To find which of 9 crystals of space group Pnnm reaches a mean nearest-neighbour distance of 2.4645 Å (within 0.0400 Å), I ran r2SCAN in VASP on one candidate after another.

These are the candidates and their mean atomic mass, which I already had.

| candidate | mean atomic mass (u) |
|---|---|
| Zr2CN | 52 |
| CaI2 | 98 |
| InTe | 121 |
| FeB4 | 20 |
| InSe | 97 |
| PtO2 | 76 |
| InS | 73 |
| CdCl2 | 61 |
| OsSb2 | 145 |

For crystals of space group Pnnm, earlier results show that those with a higher mean atomic mass mostly have a larger mean nearest-neighbour distance, so I used that to guide the choice.

First I calculated PtO2 and got 2.0098 Å. The value is too low, so CaI2 is tried next for its higher mean atomic mass of 98 u. It gives 3.1344 Å. Since the value is too high, the next choice is InSe, whose mean atomic mass is lower at 97 u. The result is 2.6488 Å. So the search ends without a result this time. Given what I've computed and the rule I followed, a mean atomic mass between 76 u and 97 u is what I'd need, but there's no untried candidate left in that range. The value that came closest was that of InSe, 2.6488 Å, and that was after three runs.